At which biaxial strain in the (10-10) plane does the volume per atom of Si5Ge2SnC4 (P3m1) come to 14.170 Å³, within 0.060 Å³? This is determined with PET-MAD-S 1.6 in UPET. Computations were restricted to -1.5, 0, +1.5 and +3 %.

We start at 0 %, which gives 14.285 Å³.

As stretching a crystal usually gives it more volume and the result so far is too high, the search moves to −1.5 %, giving 14.008 Å³.

Between the neighbouring settings −1.5 % and 0 % the result passes the target of 14.170 Å³, yet neither run is within tolerance. The nearest result is 14.285 Å³, from 0 %. Interpolating linearly gives about −0.6 % for the target.